For MnSi (P2_13), the question was at which biaxial strain in the (001) plane its in-plane stress would equal 2.06 GPa, to within 0.40 GPa. Runs with PBE in GPAW 26.7.0 were made to answer it. Only the settings -1, -0.5, +0.5 and +1 % were available for the runs.

Starting at -1 %, the first result was -4.58 GPa. At this stage the result was too low. It is known that more stretching needs more tensile stress, so the search moved to -0.5 %. There the value was -2.24 GPa. A straight line through the last two runs reached the target at about +0.42 %. The nearest available setting was +0.5 %, which gave 2.16 GPa. The result lay within the tolerance of the target, so the search for 2.06 GPa was complete after three runs.